Here, 14 crystals of space group Imm2 are candidates. One of them should have a minimum direct gap of 2.269 eV, within 0.100 eV. The candidates are calculated one by one with HSE06@PBE, using GPAW 26.7.0. The crystal structures were relaxed beforehand with PBEsol. This is a different method.

The mean atomic mass is already known for each candidate. It is listed below.

| candidate | mean atomic mass (u) |
|---|---|
| Ga5As3P2 | 63.5 |
| Na3LiZn2S4 | 33.5 |
| AlIn2N3 | 49.8 |
| AlIn2SbP2 | 73.4 |
| Al2GaP3 | 36.1 |
| SnSiO4 | 35.1 |
| Zn3TeSeS | 72.5 |
| MgZnHgTe3 | 112.2 |
| ZnCd2S3 | 64.4 |
| Al2In3As5 | 77.3 |
| Na2LiN3O6 | 15.9 |
| AlGa2P3 | 43.2 |
| Sr2Ca2Sb2O | 73.6 |
| Zn2HgSe3 | 94.7 |

Earlier results for crystals of space group Imm2 show that those with a higher mean atomic mass mostly have a smaller minimum direct gap. This is used to guide the choice. The first candidate is Zn3TeSeS. Its minimum direct gap comes out as 2.050 eV. The result is too low. A lower mean atomic mass is therefore sought. ZnCd2S3 is chosen (64.4 u), and it gives 2.321 eV. This crystal meets the requirement. The search is finished after two runs.